PBE0@PBE calculations in GPAW 26.7.0, one candidate at a time, seek an ionisation energy of 6.393 eV (within 0.100 eV) among 15 films with (11-20) faces. Geometries come from a prior relaxation with PBE.

For each candidate, the band gap from earlier calculations is as follows.

<table>
<tr><th>candidate</th><th>crystal structure</th><th>film</th><th>band gap (eV)</th></tr>
<tr><td>Al2InSb3(11-20)</td><td>P3m1</td><td>4.5 Å</td><td>2.6</td></tr>
<tr><td>CsGeBr3(11-20)</td><td>R3m</td><td>12.0 Å</td><td>3.7</td></tr>
<tr><td>SnPbTeSe(11-20)</td><td>R3m</td><td>4.5 Å</td><td>2.4</td></tr>
<tr><td>MgZnTe2(11-20)</td><td>P3m1</td><td>13.4 Å</td><td>3.3</td></tr>
<tr><td>AlAs(11-20)</td><td>wurtzite</td><td>16.2 Å</td><td>2.8</td></tr>
<tr><td>MgZnO2(11-20)</td><td>R3m</td><td>9.8 Å</td><td>4.3</td></tr>
<tr><td>AlGaO3(11-20)</td><td>R-3</td><td>7.4 Å</td><td>4.7</td></tr>
<tr><td>AgBiAsI(11-20)</td><td>P3m1</td><td>8.5 Å</td><td>1.7</td></tr>
<tr><td>InAlSb2(11-20)</td><td>R3m</td><td>9.1 Å</td><td>2.0</td></tr>
<tr><td>La2SO2(11-20)</td><td>P-3m1</td><td>6.1 Å</td><td>4.1</td></tr>
<tr><td>HfAlN2F(11-20)</td><td>P-6m2</td><td>10.0 Å</td><td>2.3</td></tr>
<tr><td>AlBN2(11-20)</td><td>P3m1</td><td>7.1 Å</td><td>4.0</td></tr>
<tr><td>SnPbTeS(11-20)</td><td>R3m</td><td>4.4 Å</td><td>2.4</td></tr>
<tr><td>BaSb2O6(11-20)</td><td>P-31m</td><td>10.8 Å</td><td>4.6</td></tr>
<tr><td>AlP(11-20)</td><td>wurtzite</td><td>7.8 Å</td><td>3.3</td></tr>
</table>

Among films with (11-20) faces, those with a larger band gap have mostly had a higher ionisation energy in earlier results, and the choice of candidates follows this.

The search starts with CsGeBr3(11-20), whose ionisation energy comes out as 6.542 eV.

To bring the value down, MgZnTe2(11-20) with a smaller band gap (3.3 eV) is calculated next: 6.400 eV.

The result is within the tolerance, and this crystal is the one sought.